To find which of 11 crystals of space group Cm reaches a formation energy of -1.02 eV/atom to within 0.05 eV/atom, candidates were calculated in turn using r2SCAN+D3(BJ) as implemented in VASP.

The volume per atom of each candidate is known from earlier calculations and is listed in the following table.

```
candidate,volume per atom (Å³)
NaLiSi4N6,10.051
Sb2Te2Se,31.002
Zr2HfSnTe8,31.315
Mo4SeS7,18.187
Mo2TeS3,19.884
VWMoS6,17.464
TaNb3TeS7,20.500
Sn2Te3S,30.007
Zr3SnS8,23.045
HfPtSnS6,21.332
Al5In3Se8,26.508
```

Among crystals of space group Cm, a larger volume per atom has in earlier results mostly gone with a higher formation energy, which served as a guide in choosing the next candidate.

1. The initial candidate, Zr2HfSnTe8, has a calculated formation energy of -0.80 eV/atom.
2. Since the value exceeds the target, the next candidate is Al5In3Se8, whose volume per atom is smaller at 26.508 Å³. Its result is -0.77 eV/atom.
3. The value for Al5In3Se8 departs from the expected trend, and the volume per atom is therefore not all that counts. As the value is above the target, HfPtSnS6 is chosen next for its smaller volume per atom of 21.332 Å³, and it gives -0.96 eV/atom.
4. From the last two results, a linear estimate points to a volume per atom of about 19.697 Å³. Among the crystals not yet calculated, Mo2TeS3 lies nearest, at 19.884 Å³, and gives -0.85 eV/atom.
5. Against the general tendency, Mo2TeS3 lies further from the target, indicating that other factors besides the volume per atom play a part. Since the value exceeds the target, the next candidate is VWMoS6, whose volume per atom is smaller at 17.464 Å³. Its result is -1.03 eV/atom.

This crystal is therefore the one that was sought, and the search ended there.